The search runs over 11 crystals of space group I-42d. The target band gap is 2.50 eV, within 0.08 eV. One candidate at a time gets a PW91 calculation in GPAW 26.7.0. The atoms were not relaxed in these runs. That step had been done before, with PBEsol.

The mean atomic mass is available for all candidates. Here are the values:

| candidate | mean atomic mass (u) |
|---|---|
| GeSe2 | 76.86 |
| LiAlTe2 | 72.28 |
| GeS2 | 45.58 |
| GaAgTe2 | 108.20 |
| InAlSb2 | 96.33 |
| AlAgTe2 | 97.51 |
| AlCuTe2 | 86.43 |
| GaCuS2 | 49.35 |
| SiSe2 | 62.01 |
| Lu2MgS4 | 71.78 |
| GaCuSe2 | 72.80 |

Among crystals of space group I-42d, earlier results link the two properties. A higher mean atomic mass mostly comes with a smaller band gap. That guides the next choice.

We calculate Lu2MgS4 first and get 2.38 eV. That is too low. So we want a crystal whose mean atomic mass is lower. We take GaCuS2, with a mean atomic mass of 49.35 u. It gives 0.84 eV. That is a step back. GaCuS2 moved away from the target, against the trend. So the mean atomic mass alone does not decide it. We fell short. So we pick GeS2, which has a lower mean atomic mass of 45.58 u. The result is 2.49 eV. That is close enough to the target. This crystal is the one, and it took three runs to find.